Here the question is which of 13 films with (100) faces gives an ionisation energy of 4.54 eV. A deviation of 0.05 eV is allowed. The ionisation energy is calculated candidate by candidate, using LDA in SIESTA 5.4.2. Before these calculations, the structures were relaxed. The method for that step was PBEsol.

Each candidate's band gap comes from an earlier calculation. The table gathers these values.

| candidate | crystal structure | film | band gap (eV) |
|---|---|---|---|
| Ga2InP3(100) | I-4m2 | 7.9 Å | 1.023 |
| Li3Al2GaO6(100) | C2/m | 4.3 Å | 2.320 |
| InAlN2(100) | Pna2_1 | 8.6 Å | 1.114 |
| ScInO3(100) | C2/m | 5.7 Å | 1.871 |
| Ga2AsCl(100) | Pmn2_1 | 6.0 Å | 0.659 |
| Al2GaP3(100) | I-4m2 | 5.8 Å | 0.334 |
| Si3GeC2(100) | Imm2 | 9.4 Å | 0.525 |
| AlGaInAs3(100) | Imm2 | 10.3 Å | 0.673 |
| YScO3(100) | C2/m | 11.6 Å | 3.626 |
| GeSn2C(100) | Pmn2_1 | 7.8 Å | 0.282 |
| K3Na2Cl5(100) | Immm | 8.3 Å | 4.293 |
| Sr2ScVO6(100) | I4/m | 5.5 Å | 2.037 |
| LiMnPO4(100) | I-4 | 9.7 Å | 1.319 |

The choice is guided by earlier results. In films with (100) faces, the band gap and the ionisation energy mostly rise together. A larger band gap points to a higher ionisation energy.

First comes Al2GaP3(100). Its result is 5.60 eV. The value is too high. The next crystal, GeSn2C(100), has a smaller band gap: 0.282 eV. It gives 4.56 eV. The value lies within the tolerance. The crystal we wanted has been found.